The aim is to find the pressure that gives IrMoSiGe (Pmm2) a lattice parameter b of 4.277 Å, within 0.003 Å. This is worked out with a series of calculations using PBE in CP2K 2026.2. Only 0, 3, 6 and 9 GPa are available as settings for the runs.

The search opens at 0 GPa, with a result of 4.328 Å. Physics gives a clear hint here, since pressure usually shortens the lattice parameters. As the value so far is too high, the next step is 3 GPa, which yields 4.309 Å. On a straight line through the last two points, the target sits at about 8.1 GPa. The closest setting available is 9 GPa, with a result of 4.275 Å. With this result inside the tolerance, the search is complete after three runs.